Using PBEsol in the unnamed code, I searched for the strain along [010] under uniaxial stress at which Al2Ru (Fddd) has a transverse strain of −0.15 %, with a tolerance of 0.03 %. Because the available runs cover just -1.5, -0.75, +0.75 and +1.5 %, the question can only be answered to the resolution of these settings.

At −1.5 %, the first calculation gives 0.25 %. It is known that a crystal that is stretched in one direction usually shrinks across it. As the result up to this point was too high, this pointed towards −0.75 %, which gave 0.13 %.

The last two runs, joined by a straight line, point to about +1.00 %. At +0.75 %, the closest setting to that, the value is −0.13 %. This lies close enough to the target of −0.15 %, and the search was therefore stopped after three runs.